Calculations with PBEsol in VASP are used to find the strain along [110] under uniaxial stress at which C (diamond) has a maximum zone-centre phonon frequency without LO shift of 1331.9 cm⁻¹, to within 2.0 cm⁻¹. The choice is limited to -1.5, -1, -0.5 and 0 %, because runs were possible only at these settings.

At 0 %, the first calculation gives 1306.0 cm⁻¹.

With the first run at the limit of the range and its value too low, only the settings on the far side were left to try. −1 % came next and gave 1331.1 cm⁻¹.

This result, 1331.1 cm⁻¹ at −1 %, lies close enough to 1331.9 cm⁻¹, and the search stops here.